I went looking among 9 crystals that contain iodine for one with an elastic constant C12 of 12.0 GPa (tolerance 0.7 GPa), running the unnamed code with PBEsol on one candidate after another. I already had the mean nearest-neighbour distance of every candidate from previous calculations, listed below.

| candidate | structure | mean nearest-neighbour distance (Å) |
|---|---|---|
| ScI3O9 | P6_3 | 1.8480 |
| CsBaI3 | cubic perovskite | 3.5833 |
| Cs2HfI6 | Fm-3m | 3.1052 |
| Cs2ZrI6 | Fm-3m | 3.1194 |
| Th2PIO2 | P4mm | 2.6015 |
| Na3CrI6 | P-31c | 2.8521 |
| CsPbI3 | cubic perovskite | 3.3895 |
| Th2AsIO2 | P4mm | 2.6181 |
| K2Na2I2O | I4/mmm | 2.5835 |

Earlier results for crystals that contain iodine show that those with a larger mean nearest-neighbour distance mostly have a lower elastic constant C12, so I used that to guide my choice. For ScI3O9, my first calculation, I got 25.2 GPa. That was too high. I tried Th2PIO2 next, with a mean nearest-neighbour distance of 2.6015 Å, which is larger, and found 11.9 GPa. So this one fits, and I did not need to look further.